The search concerns Sr2TlAsI2 (P-6m2) and asks which biaxial strain in the (0001) plane brings its volume per atom to 39.47 Å³, within 0.06 Å³. The answer is obtained from PBE calculations in VASP. Calculations are available only at 0, +0.75, +1.5 and +2.25 %.

Initially, a run is made at 0 %. It returns 39.04 Å³.
The value obtained so far is too low. Since stretching a crystal usually gives it more volume, the next setting is +1.5 %, which gives 39.89 Å³.
A linear estimate from the last two runs places the target at about +0.76 %. The run is made at +0.75 %, the nearest available setting, and gives 39.46 Å³.
The value is thus close enough to the target of 39.47 Å³, and the search concludes.

The table below summarises every run described above, in the sequence in which it was performed.

```
strain (%)	volume per atom (Å³)
0	39.04
1.5	39.89
0.75	39.46
```